### Screening sheets that contain tin for a target ionisation energy

The task was to identify which of 14 sheets that contain tin has an ionisation energy of 3.81 eV within 0.10 eV. The ionisation energy was computed successively for individual candidates with HSE06@PBE in GPAW 26.7.0. Prior to these calculations, the geometries were relaxed with LDA.

The following table gives the band gap of the candidates, taken from earlier calculations.

| candidate | band gap (eV) |
|---|---|
| SnS2 | 2.44 |
| Sn2SeS | 1.23 |
| PtSnS4 | 2.09 |
| SnBi2Te4 | 0.91 |
| SnSb2Te4 | 0.72 |
| PtSnSeS3 | 1.75 |
| Sn8Te3Se4S | 0.78 |
| SnSe | 0.97 |
| SnTe | 0.76 |
| Sn2TeSe | 0.63 |
| SnSeS | 1.59 |
| PtSnSe4 | 1.50 |
| Sn8TeSe4S3 | 1.08 |
| Sn4TeSe2S | 0.72 |

Earlier results establish a tendency within sheets that contain tin: those with a larger band gap mostly have a higher ionisation energy. The candidates were chosen with this in mind.

The first candidate, SnSe, gives an ionisation energy of 4.14 eV. To lower the result, we selected a crystal with a smaller band gap: Sn8Te3Se4S, at 0.78 eV. Its calculation yields 3.96 eV. Since the result is too high, SnSb2Te4, whose band gap is smaller at 0.72 eV, was calculated next, giving 4.70 eV. The result for SnSb2Te4 runs counter to the rule of thumb, and the band gap therefore cannot be the only consideration. With the value above the target, the search moved to Sn2TeSe, a crystal with a smaller band gap (0.63 eV), which gives 3.86 eV. This agrees with the target of 3.81 eV within the tolerance, so this crystal is the one sought, identified after four runs.